Using PBE in VASP, we calculate the formation energy of 10 crystals of space group P4mm that contain molybdenum one by one until a value of -0.387 eV/atom, within 0.070 eV/atom, turns up.

Here are the candidates with their known mean atomic masses:

| candidate | mean atomic mass (u) |
|---|---|
| NbRuMo2O10 | 38.99 |
| NbCoMo2O10 | 35.98 |
| TiCoAuMo | 99.93 |
| HfRu2MoN2 | 84.10 |
| Hf2MoSiN4 | 67.13 |
| Hf2CrMoN4 | 70.12 |
| ReW2MoO12 | 52.61 |
| WMoS6 | 59.02 |
| WMoSi3Ge | 72.78 |
| NbCr2MoN2 | 53.48 |

Earlier results for crystals of space group P4mm that contain molybdenum show that those with a higher mean atomic mass mostly have a higher formation energy. We use this to guide the choice. First up is HfRu2MoN2, which gives 0.180 eV/atom. The value is above the target. A lower mean atomic mass is therefore sought, and Hf2CrMoN4 (70.12 u) is calculated next, giving -1.023 eV/atom. A straight line through the last two results puts the target at a mean atomic mass of about 77.51 u. Of the remaining candidates, WMoSi3Ge comes closest, with 72.78 u, and gives -0.299 eV/atom. The search ends here without a match. Going by the results so far and the rule that guided the search, the crystal we want should have a mean atomic mass between 70.12 u and 72.78 u, but none of the untried candidates falls in that range. The closest result came from WMoSi3Ge, at -0.299 eV/atom.